This section describes a search for the share of Pd replaced by Au that brings the longitudinal speed of sound of Pd (fcc) to 3.48 km/s, with a tolerance of 0.07 km/s. All runs use PET-OMAD-S in UPET 0.3.1. No setting other than 0, 25, 50, 75 and 100 % can be used in a run.

The search is started at 0 %, where 4.53 km/s is found. With the first run made at a limit of the range and its value too high, settings on only one side are left for consideration. 50 % is selected next. The result is 3.75 km/s. A straight line through the last two runs reaches the target at about 67 %. The nearest available setting, 75 %, is used next and gives 3.48 km/s. The search therefore ends, the target of 3.48 km/s having been reached within the tolerance after three runs.